### Which of the crystals that contain vanadium has the wanted density

We seek, among 15 crystals that contain vanadium, a crystal with a density of 7.101 g/cm³. A deviation of 0.200 g/cm³ is accepted. Each candidate is calculated separately with PBE, using GPAW.

For every candidate, the mean atomic mass is already known. The table lists it.

| candidate | structure | mean atomic mass (u) |
|---|---|---|
| VReSi4 | C2/m | 58 |
| V2Se8I | I422 | 78 |
| Zr2HfVS8 | P-4m2 | 56 |
| TiVCo2Si2 | P2_1/m | 45 |
| V2O | C222 | 39 |
| V2CuAuSe4 | P-6m2 | 85 |
| VAg3 | Cu3Au type | 94 |
| TiVSi2Ge2 | F222 | 50 |
| VFeO4 | Cmcm | 28 |
| VSn2 | P6_422 | 96 |
| ZrV2H4 | I4_1/a | 28 |
| TiVGe2 | Immm | 61 |
| Ta3VO10 | Pmm2 | 54 |
| NaLiNbVS6 | R3 | 37 |
| YVO4 | I4_1/a | 34 |

We draw on earlier results for crystals that contain vanadium. In these, a higher mean atomic mass usually comes with a higher density. The search is guided accordingly.

The search starts with V2Se8I, which gives 4.776 g/cm³.

The value is too low. A higher mean atomic mass is called for, so VSn2 comes next (96 u). The result is 8.008 g/cm³.

Drawing a straight line through the last two points, we expect the target at a mean atomic mass of roughly 91 u. We take VAg3 (94 u), the nearest remaining. The result is 8.836 g/cm³.

The result for VAg3 moved away from the target, against the rule of thumb. The mean atomic mass is not all that counts. The search continues. We are above the target, so we move to V2CuAuSe4, with a lower mean atomic mass of 85 u. Its result is 7.232 g/cm³.

The result matches the target of 7.101 g/cm³. This crystal is the one sought.